The biaxial strain in the (001) plane at which the mean nearest-neighbour distance of AlFe2B2 (Cmmm) reaches 2.034 Å, within 0.001 Å, is sought by calculations with CHGNet 0.3.0 in the chgnet package. No settings other than 0, +0.8, +1.6 and +2.4 % were considered in the runs.

A first run at 0 % gives 2.009 Å. The result is too low, and stretching a crystal usually moves its atoms apart. The next setting is therefore +1.6 %, for which 2.026 Å is obtained. The target is estimated at about +2.35 % by a straight line through the last two points. A run at +2.4 %, the nearest available setting, gives 2.034 Å. The target of 2.034 Å is met at +2.4 %, with 2.034 Å, after three runs.